Question: what strain along [0001] under uniaxial stress gives FeCoPd (P3m1) a density of states near the Fermi level of 1.14 states/eV per atom, within 0.01 states/eV per atom? The runs below use PBEsol as implemented in Quantum ESPRESSO. The settings I can compute are limited to -2, -1, 0, +1 and +2 %.

The first run, at 0 %, gives 1.20 states/eV per atom. This is too high. A single run does not tell me the direction, so I add a run at -1 % and get 1.17 states/eV per atom. A linear estimate from the two latest runs gives about -2.0 %. The closest setting I can use is -2 %. It gives 1.14 states/eV per atom. That is within the tolerance, so the search ends here.